**Selecting from films with (010) faces by ionisation energy**

Among 12 films with (010) faces, which has an ionisation energy of 6.5 eV, within 0.1 eV? We calculate the ionisation energy for one candidate after another with HSE06@PBE in GPAW 26.7.0. Before the calculations, each structure was relaxed using PBEsol. The band gap of each candidate is known from earlier calculations and is listed below.

```
candidate      crystal structure                     film  band gap (eV)
InTlI2(010)                    –  12 Å, Tl at the surface            1.8
YTlBr4(010)                 Cmmm                   20.9 Å            4.1
SiO2(010)                     Cc                   13.1 Å            3.6
ZnCd3Se4(010)                 Cm                    6.3 Å            2.7
GeSnO4(010)               P2_1/c                    7.4 Å            2.5
ZnCl2(010)                Pna2_1                    7.8 Å            5.3
Si2Ge(010)                  Imma          5.8 Å, H-capped            2.0
PbF2(010)                   Pnma                    5.8 Å            5.7
GaInAsP(010)                  Pm                    6.1 Å            1.1
Mg3Zn2O5(010)               Immm                    8.5 Å            4.2
MgSiP2(010)               Pna2_1                    8.1 Å            2.3
CaC2(010)                   C2/c                    6.1 Å            3.2
```

Earlier results for films with (010) faces show that those with a larger band gap mostly have a higher ionisation energy. This guides the choice of the next candidate.

Start with Si2Ge(010). The result is 4.9 eV. The result falls short of the target. We therefore choose SiO2(010), whose band gap is larger (3.6 eV), and obtain 7.9 eV. The line through the two most recent results reaches the target near a band gap of 2.9 eV. We take ZnCd3Se4(010) (2.7 eV) and obtain 6.4 eV. Since this agrees with the target 6.5 eV, the crystal sought has been found.